The task is to find the number of layers at which GeSe (Pnma) has a minimum direct gap of 0.817 eV, to within 0.010 eV. I use WC in GPAW 26.7.0 for the runs. The geometries come from a prior relaxation carried out with rev-vdW-DF2. The available settings are 1, 2, 3 and 4 layers. I cannot run the calculation at any other value.

The first run, at 3 layers, gives 0.866 eV. This is too high. To learn which way to move, I run a second point at 2 layers, which gives 0.953 eV. The last step went the wrong way, so I run at 4 layers, on the other side. It gives 0.822 eV. This result is close enough to the target of 0.817 eV, and I end the search after three runs.